### Candidates for a target minimum direct gap among crystals that contain lead

Question: which of 16 crystals that contain lead has a minimum direct gap of 1.79 eV, within 0.10 eV? The minimum direct gap is calculated with PBE in VASP, one candidate at a time.

Each candidate is listed with its mean atomic mass, which is already known.

```
candidate	structure	mean atomic mass (u)
Ba4PbO5	I4/mmm	83.65
Pb2SeS	Pmmm	131.36
Si4GePbN8	Pm	36.02
LiPbBO4	I-4	41.28
PbCl2	rutile	92.70
PbZrO3	I4/mcm	69.28
GePbCl4	R-3m	70.27
Mg2Pb4SeS5	P3m1	93.06
Ti2SnPbO6	P4/mmm	51.76
Cs4SnPbSe6	Cm	110.95
ScPb2BiO6	Fm-3m	76.43
Pb7Se3S4	R3m	129.68
Li2Nb2PbO7	I4/mmm	43.24
Sc2PbB2O7	R32	35.89
Cs2SnPbI6	P4/mmm	135.31
Pb5Se3S2	C2/m	133.70
```

Trend for crystals that contain lead from earlier results: higher mean atomic mass, mostly smaller minimum direct gap. The search follows this trend.

Starting with Ba4PbO5 gives 1.24 eV.

The result is too low. PbZrO3, with a lower mean atomic mass of 69.28 u, follows and gives 2.33 eV.

By a linear estimate, the target corresponds to a mean atomic mass of roughly 76.40 u. Of those left, ScPb2BiO6, at 76.43 u, is the closest and yields 1.76 eV.

This meets the target within the tolerance, and the search among the crystals ends here.